How I picked one of the crystals that contain bromine for its band gap

I wanted to find, among 16 crystals that contain bromine, one with a band gap of 1.743 eV give or take 0.200 eV. Each candidate was calculated in turn with PBEsol in VASP.

Here is the formation energy for each candidate, taken from earlier calculations:

\begin{tabular}{lr}
\hline
candidate & formation energy (eV/atom) \\
\hline
Rb2GeSnIBr5 (Pmmm) & -1.2011 \\
Sr5Br8Cl2 (P4/n) & -2.3533 \\
K2CuBr4 (P4/mmm) & -1.2364 \\
Cu2H3BrO3 (R-3m) & -0.7941 \\
Ca2AuBrO2 (R-3m) & -2.1308 \\
Cs4LiFeBr8 (P4/mmm) & -1.4039 \\
Li4BrN (R-3m) & -0.8527 \\
Zn6As3BrCl2 (P31m) & -0.3484 \\
Li5BrCl4 (R-3m) & -1.8307 \\
Zn6AsP2Br3 (P2) & -0.3744 \\
MgAgHBr2 (Pmmm) & -0.5691 \\
Ag2IBr (Amm2) & -0.2752 \\
Cs3LiIBrCl2 (P4/mmm) & -1.6718 \\
LiH2BrO (Cmcm) & -1.3678 \\
K2SeBr6 (Fm-3m) & -1.0556 \\
La2Br3F3 (P-6) & -3.1149 \\
\hline
\end{tabular}

I chose the next candidate using a trend from earlier results: for crystals that contain bromine, a higher formation energy mostly means a smaller band gap. The first candidate is Ag2IBr, and its band gap comes out as 0.172 eV. The value is too low, so Li4BrN is tried next for its lower formation energy of -0.8527 eV/atom. It gives 1.676 eV. So this crystal is the answer, after two runs.